**Candidates among crystals that contain germanium with a prescribed volume per atom**

To find a crystal with a volume per atom of 11.29 Å³ (tolerance 0.60 Å³) among 15 crystals that contain germanium, we calculated candidates individually with PET-OMat-S in UPET 0.3.1. For every candidate, the mean atomic mass is available beforehand, as listed below.

<table>
<tr><th>candidate</th><th>mean atomic mass (u)</th></tr>
<tr><td>Fe3GeN (Cmcm)</td><td>50.8</td></tr>
<tr><td>HfPtGe (half-Heusler)</td><td>148.7</td></tr>
<tr><td>Ni7IrSi6Ge2 (Pm)</td><td>57.3</td></tr>
<tr><td>GeSn3C2 (Cm)</td><td>75.5</td></tr>
<tr><td>Cs2GePbI6 (P4/mmm)</td><td>130.7</td></tr>
<tr><td>Pd6Pt2SiGe7 (Cm)</td><td>97.8</td></tr>
<tr><td>Si6Ge7Sn2C (P3m1)</td><td>57.9</td></tr>
<tr><td>GeSn3O8 (Immm)</td><td>46.4</td></tr>
<tr><td>Cd2WGeO6 (R3)</td><td>57.7</td></tr>
<tr><td>Li2TiGeO5 (P4/nmm)</td><td>23.8</td></tr>
<tr><td>Ge3As4 (P-43m)</td><td>73.9</td></tr>
<tr><td>Zr2Ge3Sn2C (R3m)</td><td>81.2</td></tr>
<tr><td>Si6GeC5 (P31m)</td><td>25.1</td></tr>
<tr><td>LaCo2Ge2 (I4/mmm)</td><td>80.4</td></tr>
<tr><td>GeSb2S4 (I-4m2)</td><td>63.5</td></tr>
</table>

Earlier results for crystals that contain germanium show that those with a higher mean atomic mass mostly have a larger volume per atom, and this trend guided the choice of candidates.

1. For GeSb2S4, the first candidate, the calculated volume per atom is 23.49 Å³.
2. With the value above the target, we turned to Li2TiGeO5, whose mean atomic mass is lower at 23.8 u, giving 11.15 Å³.

After two runs, Li2TiGeO5 gives 11.15 Å³, which meets the target of 11.29 Å³.